## Volume per atom of MnGaNi2 (I4/mmm) as a function of strain along [100] under uniaxial stress

The aim is to find the strain along [100] under uniaxial stress at which the volume per atom of MnGaNi2 (I4/mmm) reaches 12.06 Å³, within 0.01 Å³. This is determined by calculations with MACE-MPA-0 in MACE 0.3.16. Runs can be carried out at -3, -1.5, 0, +1.5 and +3 % only.

At +3 %, the starting point, the calculation returns 12.29 Å³.
At this stage the result is too high. It is known that stretching a crystal usually gives it more volume. The search therefore moves to +1.5 %, where the calculated value is 12.24 Å³.
On a linear estimate from the last two runs, the target lies near -3.9 %. The closest setting available is -3 %, and the result there is 12.06 Å³.
This result is within the tolerance, and the search ends after three runs.